This search uses HSE06@PBE in GPAW 26.7.0 to find the thickness of a film with (10-10) faces at which InP (wurtzite) reaches an ionisation energy of 5.74 eV within 0.01 eV. Keep in mind that a different method, PBE, was used to relax the crystal structures before these calculations were done. Keep in mind that the search is limited to the settings 3.6, 7.3, 10.9 and 14.6 Å, because runs can only be carried out at these.

The first run, at 14.6 Å, gives 5.54 eV. We started at the edge of the range of settings. That result was too low, which left only the settings on one side as candidates. Of these, 7.3 Å came next, with a result of 5.61 eV. We moved in the right direction but stopped short of the target. Going on to 3.6 Å gives 5.74 eV. This result meets the target within the tolerance, so we stopped the search at this point.